# Dependence of the volume per atom of LaZn2PC (P4mm) on share of P replaced by As

A series of PBE calculations with Quantum ESPRESSO was used to identify the share of P replaced by As at which the volume per atom of LaZn2PC (P4mm) comes to 18.74 Å³, within 0.04 Å³. Calculations are available only at the following settings: 0, 25, 50, 75 and 100 %.

An initial calculation at 100 % yields 19.36 Å³. A value above the target at the limiting setting restricted the search to the settings on the opposite side. Accordingly, 75 % was chosen for the second run, and it gave 19.15 Å³.

The straight line through the last two points meets the target at roughly 26 %. We therefore ran 25 %, the nearest available setting, and obtained 18.75 Å³. With the target of 18.74 Å³ reproduced within the tolerance, the search is complete.